**Screening crystals of two elements by minimum optical phonon frequency**

Of 13 crystals of two elements, I want the one whose minimum optical phonon frequency is 81 cm⁻¹, within 8 cm⁻¹. Calculations with LDA in GPAW are done for one candidate at a time. The following table shows the volume per atom of the candidates, as obtained in earlier calculations.

\begin{tabular}{lrr}
\hline
candidate & structure & volume per atom (Å³) \\
\hline
TaW & Fd-3m & 16.11 \\
RuSi2 & fluorite & 14.68 \\
YPb3 & Cu3Au type & 26.70 \\
SiSe2 & I-42d & 24.33 \\
NbC & WC type & 11.07 \\
Ge3C & P-4m2 & 16.51 \\
SiGe & R-3m & 20.95 \\
Hg2Pd & P4/mmm & 20.90 \\
InNi & P6/mmm & 16.12 \\
TiSi2 & fluorite & 16.56 \\
SiGe & Pmma & 20.93 \\
Sc2Se3 & P-3m1 & 22.86 \\
TaP & I4\_1md & 15.19 \\
\hline
\end{tabular}

Among crystals of two elements, the volume per atom and the minimum optical phonon frequency have mostly moved in opposite directions in earlier results: where the volume per atom is larger, the minimum optical phonon frequency is usually lower. The search uses this as a guide. The calculation for YPb3, the first candidate, gives 69 cm⁻¹. That is too low, so the next candidate should have a smaller volume per atom: SiSe2, with 24.33 Å³. It gives 67 cm⁻¹. The result for SiSe2 moved away from the target, against the rule of thumb, so volume per atom is not all that matters. The search continues. Since the value is too low, a smaller volume per atom is needed. Sc2Se3 has 22.86 Å³ and gives 65 cm⁻¹. The result for Sc2Se3 goes against the guide, so volume per atom cannot be the only factor. The search continues from here. Since the value is too low, a smaller volume per atom is needed. SiGe (R-3m) has 20.95 Å³ and gives 74 cm⁻¹. The search is complete after four runs, since this crystal is the one that was looked for.